## Which of the films that contain magnesium has the wanted electron affinity

Calculations with r2SCAN, run in VASP, are used here to find which of 10 films that contain magnesium has an electron affinity of 1.8 eV, within a tolerance of 0.1 eV, testing one candidate at a time. The starting point is the band gap of each candidate, which earlier calculations have already supplied:

```
candidate,crystal structure,film,band gap (eV)
MgHg2Te3(100),I-4m2,4.6 Å,1.7
Mg2Sn(110),antifluorite,11.9 Å,0.2
Mg3ZnCd2Te6(010),Cm,20.4 Å,2.1
MgTe(11-20),wurtzite,11.4 Å,3.3
MgF2(101),rutile,7.7 Å,7.0
Mg2Si(311),antifluorite,22.9 Å,0.2
MgCdSeS(11-20),P3m1,6.3 Å,2.9
MgZnO2(001),I4_1/amd,4.3 Å,1.8
Mg2ZnHgO4(010),Amm2,15.9 Å,0.8
MgBeSe2(11-20),P3m1,5.8 Å,3.3
```

Previous results for films that contain magnesium point to a pattern. Those with a larger band gap tend to have a smaller electron affinity, and this pattern steers the search.

The first candidate is MgTe(11-20), whose electron affinity comes out at 2.8 eV.

This is too high, so the next candidate should have a larger band gap: MgF2(101), with 7.0 eV. It gives 1.8 eV.

The target of 1.8 eV has now been reached closely enough, and this crystal ends the search after two runs.